This part concerns Cs2Tl2I3Cl3 (R3m). Using PBEsol calculations in GPAW 26.7.0, I search for the biaxial strain in the (0001) plane at which its in-plane stress is −0.11 GPa, give or take 0.02 GPa. I have set up calculations at -1, -0.5, +0.5 and +1 % only. Settings between these values are not possible.

I started at −1 %, which gives −0.23 GPa. The value so far was too low. Since more stretching needs more tensile stress, I moved to −0.5 %, on the side this points to, and obtained −0.11 GPa. With −0.11 GPa at −0.5 %, the target of −0.11 GPa is met. In all I made two runs.